Our target is a volume per atom of 11.72 Å³ for Al4CoNi3 (Im-3m), with a tolerance of 0.01 Å³. The quantity to vary is the biaxial strain in the (001) plane. Calculations are done with PBEsol in the unnamed plane-wave code. Runs are possible only at the settings -1, -0.5, 0, +0.5 and +1 %.

We begin at -0.5 %. The result is 11.60 Å³. We have a value that is too low. It is known that stretching a crystal usually gives it more volume. That points the search toward 0 %. With 0 % we obtain 11.63 Å³.

We draw a straight line through the last two results. It meets the target near +1.50 %. We run at +1 %, the closest setting, and get 11.71 Å³. The value matches the target within the tolerance. The search is complete after three runs.

Here are all the runs in a single table. The rows follow the sequence of the work.

| strain (%) | volume per atom (Å³) |
|---|---|
| -0.5 | 11.60 |
| 0 | 11.63 |
| 1 | 11.71 |